## Picking a crystal from the crystals of space group Cm that contain phosphorus by its band gap

I want to find which of 13 crystals of space group Cm that contain phosphorus has a band gap of 1.79 eV, within 0.05 eV. I calculate the band gap for one candidate at a time with PBE in CP2K. All geometries come from an earlier relaxation with PBEsol.

The table below gives the mean atomic mass of each candidate, which I already had.

```json
[
  {"candidate": "Al2In3As2P3", "mean atomic mass (u)": 64},
  {"candidate": "Ba3Pd6Sb2AsP3", "mean atomic mass (u)": 97},
  {"candidate": "GaIn3As2P2", "mean atomic mass (u)": 78},
  {"candidate": "GaIn3Sb3P", "mean atomic mass (u)": 101},
  {"candidate": "In6AsP5", "mean atomic mass (u)": 77},
  {"candidate": "Al2InP3", "mean atomic mass (u)": 44},
  {"candidate": "Al5AsP4", "mean atomic mass (u)": 33},
  {"candidate": "Ba3Pd6SbAs2P3", "mean atomic mass (u)": 94},
  {"candidate": "In7As3P4", "mean atomic mass (u)": 82},
  {"candidate": "Ga2In2As3P", "mean atomic mass (u)": 78},
  {"candidate": "AlIn2Sb2P5", "mean atomic mass (u)": 66},
  {"candidate": "Ga7As3P4", "mean atomic mass (u)": 60},
  {"candidate": "Ta3Nb2VAsP5", "mean atomic mass (u)": 84}
]
```

Earlier results for crystals of space group Cm that contain phosphorus show that those with a higher mean atomic mass mostly have a smaller band gap. I use this to choose the next candidate. Candidate 1 is Ba3Pd6Sb2AsP3. Result: 0.00 eV. The result is below the target, so I picked Al2InP3, with a lower mean atomic mass of 44 u. Result: 1.82 eV. Close enough to 1.79 eV. This is the one.